The aim was to find the strain along [100] under uniaxial stress at which the mean nearest-neighbour distance of Zn5Te2Se2S (Imm2) reached 2.4661 Å, within 0.0008 Å. Calculations with r2SCAN in VASP were used. Runs were possible only at -2.4, -1.6, -0.8 and 0 %.

The first run, at 0 %, gave 2.4766 Å. It is known that stretching a crystal usually moves its atoms apart. Because the current value was too high, -0.8 % was chosen next. It gave 2.4726 Å. A linear estimate from the last two runs put the target near -2.10 %. The run at -2.4 %, the closest setting available, gave 2.4642 Å. Since the results at -2.4 % and -0.8 % bracketed the target, -1.6 % was tried next and gave 2.4681 Å. Between -2.4 % and -1.6 %, adjacent among the available settings, the result passed through 2.4661 Å. Neither run was within the tolerance, however. The best was -2.4 % (2.4642 Å). Linear interpolation placed the target at roughly -2.01 %.